Using WC in GPAW, we look through 8 crystals that contain tin one by one for a density of states near the Fermi level of 0.487 states/eV per atom, within 0.020 states/eV per atom. For the structures, we used geometries relaxed with PBE. The table below gives the mean atomic mass of each candidate, which is already known.

| candidate | structure | mean atomic mass (u) |
|---|---|---|
| In5Sn | R32 | 115 |
| Hf2GeSn | P3m1 | 137 |
| ZnSnAsP | R3m | 72 |
| SnPbBiSb | R3m | 164 |
| Si2Sn | Imma | 58 |
| GaSn | NiAs type | 94 |
| AuPdSn2 | P-3m1 | 135 |
| Ni3Sn4 | C2/m | 93 |

Earlier results for crystals that contain tin show that those with a higher mean atomic mass mostly have a higher density of states near the Fermi level, which guides the choice. The first candidate is SnPbBiSb, and its density of states near the Fermi level comes out as 0.532 states/eV per atom. The result is too high. Choosing a lower mean atomic mass, we take Hf2GeSn, whose mean atomic mass is 137 u, and get 0.842 states/eV per atom. The result for Hf2GeSn has moved away from the target, against the rule of thumb, so the mean atomic mass is clearly not all that counts. The search continues. Since the value is too high, a crystal with a lower mean atomic mass comes next. That is ZnSnAsP, at 72 u, and it yields 0.127 states/eV per atom. The last two results, taken on a straight line, reach the target at a mean atomic mass of approximately 105 u. The candidate closest to this value is In5Sn (115 u), for which the result is 0.475 states/eV per atom. This is the crystal in question, found after four runs.